## Tuning the electron affinity of PtS2 (CdI2 type) by number of layers

The question is at which number of layers the electron affinity of PtS2 (CdI2 type) comes to 4.895 eV to within 0.020 eV. It is answered by calculations with PBEsol in SIESTA. Before these calculations, all structures were relaxed with PBE+D3(BJ). Calculations can be carried out at the following settings only: 1, 2, 3 and 4 layers.

At 3 layers the first result is 4.993 eV. Above target, direction unknown. Second run at 1 layer: 4.697 eV. Between 1 layer and 3 layers the result passes the target. The intermediate setting 2 layers gives 4.897 eV. The value is within the tolerance, which ends the search after three runs.